Aim: find which of 9 crystals of space group Fmmm reaches a minimum direct gap of 1.7 eV, give or take 0.2 eV. Method r2SCAN, program GPAW, one crystal at a time.

From earlier calculations I already have the formation energy of each candidate:

<table>
<tr><th>candidate</th><th>formation energy (eV/atom)</th></tr>
<tr><td>Rb2Ni3S4</td><td>-0.895</td></tr>
<tr><td>Rb2Pt3S4</td><td>-0.877</td></tr>
<tr><td>SiGeO4</td><td>-2.232</td></tr>
<tr><td>In2TeSe</td><td>-0.458</td></tr>
<tr><td>HfSiO4</td><td>-3.104</td></tr>
<tr><td>Cs2Pd2PtS4</td><td>-0.915</td></tr>
<tr><td>HfSiGe2Sn4O16</td><td>-2.130</td></tr>
<tr><td>GaInTeS</td><td>-0.339</td></tr>
<tr><td>Cs2PdPt2Se4</td><td>-0.856</td></tr>
</table>

In earlier results for crystals of space group Fmmm, formation energies and minimum direct gaps mostly move in opposite directions, a higher formation energy with a smaller minimum direct gap. That guides which candidate I try.

For Cs2PdPt2Se4, the first candidate, the minimum direct gap is 1.0 eV.

Too low. I switch to a lower formation energy, choosing Cs2Pd2PtS4 at -0.915 eV/atom: 1.6 eV.

This is the crystal sought. Search finished after two runs.